A search was made among 13 films that contain selenium for an ionisation energy of 4.515 eV, within 0.060 eV, with each candidate calculated in turn using PBEsol in the unnamed plane-wave code.

Values of the mean nearest-neighbour distance for each candidate were available from earlier calculations and are listed in the following table.

```
candidate          crystal structure                   film  mean nearest-neighbour distance (Å)
TaInSe2S2(001)                P2_1/c                  9.5 Å                                 2.44
Pb5TeSeS3(11-20)                 R3m                  6.4 Å                                 2.71
Ga10Hg5Se6S4(010)                  –  9 Å, S at the surface                                 2.48
SnSeS(110)                      Imma                 10.6 Å                                 2.57
Pb5Te4Se(110)                 I4/mmm                  6.4 Å                                 2.97
ZnSnTeSe(11-20)                  R3m                  4.1 Å                                 2.55
InAgSe2(100)                  P4/nmm                  7.9 Å                                 2.56
Zn4CdTe4Se(100)                 Imm2                  6.4 Å                                 2.54
Sr5TeSe4(100)                   I4/m                 19.9 Å                                 3.04
ZnHgSeS(11-20)                   R3m                  4.1 Å                                 2.34
Zn2BeSe2S(11-20)                P3m1                  5.7 Å                                 2.23
ZnCdSe2(11-20)                   R3m                 10.3 Å                                 2.46
Sn3Te2Se(10-10)                P-3m1                 11.3 Å                                 2.93
```

In earlier results for films that contain selenium, crystals whose mean nearest-neighbour distance was larger mostly had a lower ionisation energy. Candidates were chosen with this in mind. For Zn2BeSe2S(11-20), the first candidate, the calculated ionisation energy was 5.919 eV. As the value exceeded the target, the next candidate was Sn3Te2Se(10-10), whose mean nearest-neighbour distance was larger at 2.93 Å. The result was 4.339 eV. To raise the result, a candidate with a smaller mean nearest-neighbour distance was selected, namely SnSeS(110) (2.57 Å). It gave 5.822 eV. Being too high, the result led to the choice of Pb5TeSeS3(11-20), a crystal with a larger mean nearest-neighbour distance of 2.71 Å, which yielded 4.544 eV. This crystal matched the target of 4.515 eV, and the search ended after four runs.